## Search for a target mean nearest-neighbour distance among crystals of three elements

The aim is to find, among 13 crystals of three elements, one with a mean nearest-neighbour distance of 3.060 Å to within 0.030 Å. Candidates are calculated one after another using RPBE+D3 in GPAW.

The mean atomic mass is already known for every candidate and is listed below.

| candidate | structure | mean atomic mass (u) |
|---|---|---|
| Li3PS4 | I-42m | 23 |
| LiBiO3 | R-3c | 53 |
| Cd2SeS | P-4m2 | 84 |
| SiSnC2 | P3m1 | 43 |
| Ca2SeO | P4/mmm | 44 |
| Ga4As3N | P-43m | 65 |
| Cd4TeS3 | P-43m | 84 |
| Ga4SbAs3 | P-43m | 78 |
| Bi2Te2Se | R3m | 150 |
| SiPbP2 | P3m1 | 74 |
| Al2PN | P3m1 | 25 |
| Cu2TeSe | P-6m2 | 83 |
| Mg2PBr | P3m1 | 40 |

Among crystals of three elements, a higher mean atomic mass has mostly gone with a larger mean nearest-neighbour distance in earlier results. The choice of candidate follows this.

The first candidate is Li3PS4, with a calculated mean nearest-neighbour distance of 2.201 Å.

A higher mean atomic mass is needed after this low result, and Cd2SeS, at 84 u, is calculated next, giving 2.581 Å.

Too low a result leads to Bi2Te2Se, a candidate with a higher mean atomic mass (150 u). The calculation gives 3.040 Å.

This crystal is therefore the one sought, and the search ends.